We sought to identify which of 15 crystals that contain magnesium has a volume per atom of 23.275 Å³, to within 1.000 Å³, by calculating the volume per atom of one candidate at a time with MACE-MPA-0+D3(BJ) in MACE. The following table gives the known mean atomic mass of each candidate.

| candidate | structure | mean atomic mass (u) |
|---|---|---|
| MgCdS2 | P-4m2 | 50 |
| Mg3Zn5O8 | P3m1 | 33 |
| MgCdI2Br2 | Pmm2 | 92 |
| Mg2Ge3O8 | C2/m | 30 |
| Mg3Zn3Se5O | R32 | 57 |
| Mg2AsPSe6 | R3 | 63 |
| CaMg2I6 | C2/m | 94 |
| La2MgMnO6 | R-3 | 45 |
| MgZn2O3 | Imm2 | 34 |
| MgZnO2 | P-3m1 | 30 |
| Mg2GeO4 | I-42d | 26 |
| Mg3SeS2 | P-3m1 | 36 |
| MgAl3GaCdO8 | R3m | 30 |
| MgZn3CdS5 | R3m | 49 |
| Mg2Zn2SeS3 | Cm | 44 |

For crystals that contain magnesium, previous calculations indicate that those with a higher mean atomic mass mostly also have a larger volume per atom, and the next candidate was chosen on this basis.

The search started with MgAl3GaCdO8, yielding 10.342 Å³. Since the value was too low, Mg2AsPSe6 was calculated next, its mean atomic mass of 63 u being higher. The result was 24.245 Å³. The search therefore converged on Mg2AsPSe6, which gave 24.245 Å³, after two runs.